Which share of S replaced by Te gives Zn5CdSe3S3 (Cm) the formation energy we want

Here's the question. At what share of S replaced by Te does the formation energy of Zn5CdSe3S3 (Cm) reach -0.6710 eV/atom, within 0.0200 eV/atom? We answer it with LDA calculations in VASP. The choices are 0, 33.3, 66.7 and 100 %. Those are the only settings we can run.

We start at 100 %. That gives -0.4897 eV/atom. Too high at the extreme setting. So we can drop that end and look only the other way. 66.7 % is next. The result is -0.5593 eV/atom. The straight line through the last two results reaches the target near 13 %. So next is 0 %, the closest we have. That gives -0.7170 eV/atom. A linear estimate from the last two runs says about 19 %. Closest available is 33.3 %. It gives -0.6272 eV/atom. Between 0 % and 33.3 % there is nothing else to try. The target -0.6710 eV/atom lies between them, yet both results miss the tolerance. We report 33.3 %, with -0.6272 eV/atom, as the closest. A straight line between the two suggests 17 %.